To identify which of 9 crystals that contain oxygen has a density of 10.43 g/cm³ within 0.08 g/cm³, we calculate the candidates one at a time with CHGNet 0.3.0+D3(BJ) in the chgnet package. The following table gives the mean atomic mass of each candidate, available before the search.

| candidate | structure | mean atomic mass (u) |
|---|---|---|
| ScAl3O6 | Cm | 22.19 |
| ZrHfO4 | I4_1/a | 55.62 |
| Ta2O5 | Cmmm | 63.13 |
| Ga2CdSnO6 | P-3m1 | 46.66 |
| Sr2HfSnO6 | P4/m | 56.84 |
| HfO2 | P4_2/nmc | 70.16 |
| Sr2HfTiO6 | P4/mmm | 49.76 |
| Zn2SiSnO6 | R3 | 37.35 |
| PbZrO3 | Amm2 | 69.28 |

Earlier results for crystals that contain oxygen show that those with a higher mean atomic mass mostly have a higher density, and this trend guides the choice among the candidates.

We start with Sr2HfSnO6, whose density comes out at 6.94 g/cm³.

Being below the target, this points to a crystal with a higher mean atomic mass, and HfO2, at 70.16 u, yields 10.46 g/cm³.

This crystal is the one sought, and the search ends.